We look among 11 films that contain zinc for a work function of 4.40 eV within 0.04 eV, calculating one candidate after another with PBE in GPAW 26.7.0.

The table lists the mean nearest-neighbour distance of every candidate, as known from earlier calculations.

```
candidate          crystal structure                     film  mean nearest-neighbour distance (Å)
Li2ZnSi3(11-20)                 P3m1                    6.1 Å                                2.502
Li2ZnAu2Sn(10-10)                  –   8 Å, Zn at the surface                                2.761
SrZnPdSi2(100)                 I-4m2                    4.3 Å                                2.535
ZnSnN2(11-20)                  P-6m2                    5.5 Å                                2.069
ZnCuS2(010)                   Pmc2_1                    6.5 Å                                2.254
ZnGa4PtGe4(010)                    –  12 Å, Ge at the surface                                2.619
ZnHg(010)                          –  11 Å, Zn at the surface                                2.934
ZnNi(110)                     P4/mmm                    7.7 Å                                2.486
ZnRhIrGe(110)                  F-43m                    6.5 Å                                2.579
MnZn(110)                  CsCl type                   12.7 Å                                2.588
ZrHfZn2(110)                    P4mm                    8.7 Å                                2.777
```

Guide: for films that contain zinc, earlier results show a smaller work function mostly where the mean nearest-neighbour distance is larger.

ZnCuS2(010) comes first and yields 5.78 eV. To come down, the search turns to a larger mean nearest-neighbour distance: Li2ZnAu2Sn(10-10) (mean nearest-neighbour distance 2.761 Å) yields 4.42 eV. This is the crystal sought. The search took two runs.